Task: among 14 crystals that contain tin, find one with a minimum direct gap of 3.07 eV, within 0.10 eV. Each candidate is calculated separately with PBE in GPAW. The crystal structures were relaxed beforehand with PBEsol, a different method from the one used for these values.

The following table gives the mean atomic mass, which is known in advance for all candidates:

```
candidate,structure,mean atomic mass (u)
HfSn3O8,C2/m,55.2
SnO2,P4_2/nmc,50.2
Si5SnC6,R3,27.6
Si3SnO8,P3m1,27.6
Si5Ge6Sn,Pmm2,57.9
TiSn3O6,P4/mmm,50.0
ZrHfSn2O6,R3m,60.3
CaSnB2O6,R-3,27.6
SnPbO3,I4/m,74.8
CaSnO3,cubic perovskite,41.4
CdSi2SnO7,C2,36.3
Zn2SnS3,P3m1,57.6
Sn2Se3S,C2,84.4
Sr2HfSnO6,Fm-3m,56.8
```

To pick the next candidate, we use a trend seen in earlier results for crystals that contain tin: a higher mean atomic mass mostly comes with a smaller minimum direct gap.

We start with Si3SnO8. Its minimum direct gap comes out as 3.23 eV. That is too high, so the next candidate should have a higher mean atomic mass: CdSi2SnO7, with 36.3 u. It gives 3.08 eV. Since the result lies within the tolerance, the search is over and this crystal is the one sought.